A search was made for the share of Zr replaced by Hf that brought the density of Zr2SiC (Pmc2_1) to 6.098 g/cm³, within 0.300 g/cm³, using calculations with r2SCAN in the unnamed plane-wave code. No settings other than 0, 25, 50, 75 and 100 % could be used for the runs.

The initial setting was 50 %, for which 8.946 g/cm³ was obtained.
Being too high, the result called for a second run, since one run alone did not indicate the direction. At 100 %, the value was 11.657 g/cm³.
Since the previous step moved away from the target, the setting was changed to 25 %, on the opposite side. The result was 7.610 g/cm³.
The direction of the last step was correct, but the target had not yet been reached. A run at 0 % gave 6.300 g/cm³.
This value satisfied the tolerance set for the target, and the search finished after four runs in total.